Screening crystals that contain rhenium by longitudinal speed of sound

The aim is to find, among 9 crystals that contain rhenium, one with a longitudinal speed of sound of 7.6 km/s, within 0.1 km/s. Candidates are calculated one by one with PBE in VASP.

Known values of the mean nearest-neighbour distance, from earlier calculations:

| candidate | mean nearest-neighbour distance (Å) |
|---|---|
| NbRe2 (I4/mmm) | 2.745 |
| BaSrLiReO6 (F-43m) | 2.117 |
| K2ReI6 (Fm-3m) | 3.038 |
| ZnNi2Re (Pmmm) | 2.556 |
| CoReP (Pnma) | 2.221 |
| Cs2ReCl6 (Fm-3m) | 2.687 |
| ReO3 (ReO3 type) | 1.897 |
| K2ReCl6 (Fm-3m) | 2.638 |
| ReMo (CsCl type) | 2.715 |

The choice is guided by earlier results for crystals that contain rhenium: where the mean nearest-neighbour distance is larger, the longitudinal speed of sound is mostly lower.

First: BaSrLiReO6. Result: 4.8 km/s. That is too low, so the next candidate has a smaller mean nearest-neighbour distance: ReO3, at 1.897 Å. It gives 7.6 km/s. This crystal meets the target of 7.6 km/s, and the search ends after two runs.